# Step by step: reaching a chosen mean nearest-neighbour distance in Cd2SeS (R3m) by changing the biaxial strain in the (0001) plane

Here we search for the biaxial strain in the (0001) plane that gives Cd2SeS (R3m) a mean nearest-neighbour distance of 2.5761 Å, with a tolerance of 0.0010 Å, by running PBE+D3(BJ) calculations in VASP 6.6.1. Runs are available at 0, +1, +2 and +3 % and at no other settings.

Our starting point is 0 %, which gives 2.5673 Å.

The value so far is too low. We know that stretching a crystal usually moves its atoms apart, so the next setting to try is +2 %. It gives 2.5838 Å.

A linear estimate from the last two runs points to about +1.1 %. The nearest setting available is +1 %, and there the result is 2.5755 Å.

This is close enough: +1 % gives 2.5755 Å, so the target of 2.5761 Å is met after three runs.

Below is the full list of runs from the steps above, kept in the order in which they were made.

| strain (%) | mean nearest-neighbour distance (Å) |
|---|---|
| 0 | 2.5673 |
| 2 | 2.5838 |
| 1 | 2.5755 |